**Tuning the volume per atom of W2SeS3 (P-3m1) by changing the biaxial strain in the (0001) plane**

We searched for the biaxial strain in the (0001) plane at which W2SeS3 (P-3m1) had a volume per atom of 17.5 Å³, allowing a deviation of 0.1 Å³. All runs used GFN1-xTB in tblite. We could only run calculations at -1.2, 0, +1.2 and +2.4 %, so we limited the search to these settings.

The first run, at -1.2 %, gave 17.1 Å³.

We were too low at this stage. Since stretching a crystal usually gives it more volume, we moved to 0 %, on the side that should correct this. That run gave 17.5 Å³. That was close enough, and the search ended here.